# Tuning the density of LaTaO4 (Cmc2_1) by biaxial strain in the (001) plane

The aim was to find the biaxial strain in the (001) plane at which the density of LaTaO4 (Cmc2_1) came to 7.61 g/cm³, within 0.01 g/cm³. The runs used PBE in CP2K 2026.2. Only a fixed set of settings was available for the simulations: 0, +0.5, +1 and +1.5 %.

The first run, at +1.5 %, gave 7.53 g/cm³.

The value so far was too low. Since stretching a crystal usually lowers its density, the next run used +1 %, which gave 7.57 g/cm³.

The last two runs, joined by a straight line, pointed to roughly +0.50 %. At +0.5 %, the closest setting on offer, the result was 7.61 g/cm³.

That was close enough to 7.61 g/cm³, and the search ended after three runs.